The search varies the biaxial strain in the plane normal to [001] until the volume per atom of SnO2 (rutile) matches 12.47 Å³ within 0.02 Å³, using PBE in the unnamed code. Only the settings -2.4, -1.8, -1.2, -0.6 and 0 % are available for this search.

A first run at -2.4 % returns 12.20 Å³. So far the result is too low, and stretching a crystal usually gives it more volume. The next run therefore uses -1.2 % and yields 12.38 Å³.

By a linear estimate from the last two runs, the target lies at about -0.60 %. At the nearest setting, -0.6 %, the result is 12.48 Å³. The value falls within the tolerance of the target, which ends the search.

The following table gives all runs in the order in which they were made.

| strain (%) | volume per atom (Å³) |
|---|---|
| -2.4 | 12.20 |
| -1.2 | 12.38 |
| -0.6 | 12.48 |